I searched 10 films with (10-10) faces for an ionisation energy of 5.24 eV, allowing 0.08 eV either way, calculating one candidate at a time with HSE06@PBE in GPAW. All structures come from an earlier relaxation with PBE, and I used them as they were. For reference, this table shows the band gap of each candidate from earlier calculations.

| candidate | crystal structure | film | band gap (eV) |
|---|---|---|---|
| Al5InN6(10-10) | P31m | 9.6 Å | 3.6 |
| Pb3Te2Se(10-10) | P-3m1 | 11.8 Å | 0.9 |
| MgTe(10-10) | wurtzite | 8.0 Å | 3.2 |
| AlN(10-10) | P6_3/mmc | 11.5 Å | 2.9 |
| SiGe(10-10) | R-3m | 6.9 Å, H-capped | 2.2 |
| MgZn5O6(10-10) | P31m | 9.9 Å | 3.2 |
| GaAs(10-10) | wurtzite | 7.0 Å | 1.7 |
| Zn2SeS(10-10) | P6_3mc | 3.4 Å | 3.3 |
| Zn3Te2Se(10-10) | – | 11 Å, Se at the surface | 2.2 |
| In2SbAs(10-10) | – | 8 Å, Sb at the surface | 0.7 |

Earlier results show that, among films with (10-10) faces, a larger band gap mostly goes with a higher ionisation energy. This guided which candidate I tried next. The search began with MgTe(10-10), which gave an ionisation energy of 6.33 eV. That is too high, so I moved to a crystal with a smaller band gap: SiGe(10-10), at 2.2 eV. It gave 5.25 eV. Since this result is within the tolerance, I stopped here. This is the crystal the search was for.